At which share of P replaced by C would the bulk modulus of TaP (WC type) come to 238 GPa, within 4 GPa? This was determined by PET-OMAD-S calculations in UPET. Only the settings 0, 33.3, 66.7 and 100 % were available for the runs.

Starting at 0 %, the calculated value was 198 GPa. The first run sat at one end of the range of settings and fell short of the target. With settings left on one side only, 33.3 % was chosen next. It gave 230 GPa. Continuing in the same direction, the next run was made at 66.7 %. The result was 241 GPa. This was within the tolerance of the target, and the search ended after three runs.

Each run from the steps above appears in the table below, listed in the order of execution.

```
share replaced (%)  bulk modulus (GPa)
0                                  198
33.3                               230
66.7                               241
```